## Which of the crystals of two elements has the wanted Debye temperature?

The task is to find, among 9 crystals of two elements, one with a Debye temperature of 560.1 K, within 9.0 K. Candidates are calculated one after another with PET-OMat-S in UPET. For all candidates, the mean atomic mass is known in advance:

| candidate | structure | mean atomic mass (u) |
|---|---|---|
| SiGe | C2/m | 50 |
| YGa2 | P6/mmm | 76 |
| HfCu3 | P6_3/mmc | 92 |
| AgAu3 | Cu3Au type | 175 |
| Co2Ag | I4/mmm | 75 |
| Pd7W | Fm-3m | 116 |
| Si7Ge | P-43m | 34 |
| Ta6V7 | R-3m | 111 |
| WN | NiAs type | 99 |

The choice is guided by earlier results for crystals of two elements, in which a higher mean atomic mass mostly goes with a lower Debye temperature. We start with WN, which gives 437.4 K. The value is too low. SiGe, whose mean atomic mass is lower at 50 u, comes next and gives 436.5 K. This goes against the rule: SiGe is further from the target, not closer. The mean atomic mass evidently does not decide everything, and the search goes on. Since the result is below the target, the next candidate should have a lower mean atomic mass. We choose Si7Ge (34 u), which gives 559.9 K. This crystal therefore meets the target of 560.1 K, and the search is complete.